**Finding the pressure that gives Si3Ge5 (P3m1) a target density**

The task is to find the pressure that puts the density of Si3Ge5 (P3m1) at 4.22 g/cm³, with a tolerance of 0.02 g/cm³. We calculate with GFN1-xTB, using tblite. The available settings are 0, 2, 4 and 6 GPa. There are no runs at any other setting.

Starting point: 0 GPa, which gives 3.98 g/cm³. We know that pressure raises the density. With the current value too low, that points to 4 GPa, and the run there gives 4.17 g/cm³. Closer, but not there yet. Further in the same direction, at 6 GPa, we get 4.25 g/cm³. The search ends without a match. The target of 4.22 g/cm³ falls between the results for 4 GPa and 6 GPa, which are neighbours, but both miss the tolerance. 6 GPa comes closest with 4.25 g/cm³. Interpolating linearly gives about 5.2 GPa for the target.